The question is which of 11 crystals of 5 elements has a Young's modulus of 141 GPa, within 5 GPa. The Young's modulus is calculated with SevenNet-0+D3(BJ) in SevenNet 0.13.0, one candidate after the other. Earlier calculations provide the volume per atom for all candidates, as listed here.

```
candidate,structure,volume per atom (Å³)
Zn2CdHgTe2Se2,Cmm2,28.56
Rb2BaMgP2O8,P-3m1,14.05
BaSrZrTiO6,F-43m,13.59
ZnCdSiGeO6,R3,10.35
Bi2Sb2TeSe2S3,Pm,26.44
Ca12Bi2Sb3PO3,Fmm2,24.58
ZrHfTiGeO8,I-4,10.62
CuPbH12N2O6,P-1,8.02
Al2GaTl3TeSe5,Cm,28.45
Mg4Zr2SiSnN8,P1,13.18
BaSr2MgGe2O8,P-3m1,14.06
```

Earlier results for crystals of 5 elements show that those with a larger volume per atom mostly have a lower Young's modulus. This guides the choice. We start with ZrHfTiGeO8. It gives 151 GPa. Too high. We pick a candidate with a larger volume per atom, Mg4Zr2SiSnN8 (13.18 Å³). The result is 139 GPa. The search is complete. This is the crystal it was looking for.